From a set of 10 crystals of space group I-4m2, a crystal with a maximum zone-centre phonon frequency without LO shift of 450.21 cm⁻¹, within 8.00 cm⁻¹, is to be found by successive PBEsol calculations with Quantum ESPRESSO 7.5.

For every candidate, the mean atomic mass is already available and is listed below.

| candidate | mean atomic mass (u) |
|---|---|
| Al2Ga2InP5 | 46.3 |
| Al2GaP2N | 33.3 |
| AlIn4P5 | 64.1 |
| Zn2HgSe2S | 86.9 |
| Al2CuAsS2 | 42.8 |
| Ga2InSbAs2 | 87.6 |
| ZnCd2Te2Se | 104.1 |
| AlIn4Sb5 | 109.5 |
| Al2InAs2N | 55.4 |
| AlIn4As5 | 86.1 |

Candidates are selected on the basis that, for crystals of space group I-4m2, earlier results mostly link a higher mean atomic mass with a lower maximum zone-centre phonon frequency without LO shift.

Zn2HgSe2S is calculated first and gives 278.76 cm⁻¹. Since this result is too low, a crystal with a lower mean atomic mass is selected next: Al2CuAsS2, with 42.8 u, which gives 446.95 cm⁻¹. The target of 450.21 cm⁻¹ is thus met by this crystal, and no further candidates were examined.